At which pressure does the electron mean free path at 300 K of In2Ag (I4/mcm) reach 12.02 nm, to within 0.10 nm? We answer this with PBEsol calculations in the unnamed code. Only the settings 0, 1, 2 and 4 GPa are available for runs.

Starting at 1 GPa, we get 10.40 nm. The result lies too low. A single run shows no direction, so we add one at 4 GPa, giving 12.08 nm.

That is within the tolerance, which ends the search after two runs. If we interpolate between the runs, 12.02 nm itself corresponds to about 3.89 GPa.